We wish to know the share of Al replaced by Y at which the lattice parameter a of AlCuO2 (R-3m) comes to 3.314 Å, give or take 0.030 Å. Calculations with PBEsol, carried out in VASP, will settle the question. The calculations can be carried out only at the following settings: 0, 33.3, 66.7 and 100 %.

We begin at 100 % and obtain 3.511 Å. The opening run, at an extreme setting, gave too high a value. That leaves settings on a single side. Next is 66.7 %, with a result of 3.294 Å. The value is now close enough to 3.314 Å, and no further runs are needed. Interpolated between the runs, the setting for exactly 3.314 Å comes out at about 69.8 %.